Fermi velocity across crystals with the rock-salt structure: a search for a target value

The target is a Fermi velocity of 4.1 ×10⁵ m/s, with a tolerance of 0.2 ×10⁵ m/s. We compute candidates from 10 crystals with the rock-salt structure one after the other, using PBE in GPAW 26.7.0. Earlier calculations give the mean nearest-neighbour distance for every candidate, as the following table shows.

<table>
<tr><th>candidate</th><th>mean nearest-neighbour distance (Å)</th></tr>
<tr><td>CdSe</td><td>2.864</td></tr>
<tr><td>YTe</td><td>3.079</td></tr>
<tr><td>CrC</td><td>2.053</td></tr>
<tr><td>YBi</td><td>3.163</td></tr>
<tr><td>AgF</td><td>2.511</td></tr>
<tr><td>CoSi</td><td>2.338</td></tr>
<tr><td>ScBi</td><td>3.013</td></tr>
<tr><td>InSe</td><td>2.955</td></tr>
<tr><td>FeSe</td><td>2.582</td></tr>
<tr><td>CuS</td><td>2.450</td></tr>
</table>

Earlier results indicate that, among crystals with the rock-salt structure, the Fermi velocity is mostly higher when the mean nearest-neighbour distance is larger. We let this guide the search.

1. Candidate one is AgF, which yields 2.0 ×10⁵ m/s.
2. This is too low, so we take a crystal with a larger mean nearest-neighbour distance next: CdSe, whose mean nearest-neighbour distance is 2.864 Å. It gives 4.1 ×10⁵ m/s.

That is within the tolerance, so the search has found its crystal.